At what biaxial strain in the (0001) plane does Ta4VWC6 (P3m1) have a volume per atom of 10.578 Å³, to within 0.020 Å³? I find out with calculations in Quantum ESPRESSO, using PBE. I can only run calculations at the following settings: -3.6, -2.4, -1.2 and 0 %.

At 0 % the result is 10.736 Å³. So far the result is too high. It is known that stretching a crystal usually gives it more volume. This points me to −2.4 %, and that run gives 10.429 Å³. Drawing a straight line through the two latest results, I expect the target at roughly −1.2 %. The nearest setting I can use is −1.2 %. It gives 10.577 Å³. With this value inside the tolerance, the search is complete after three runs.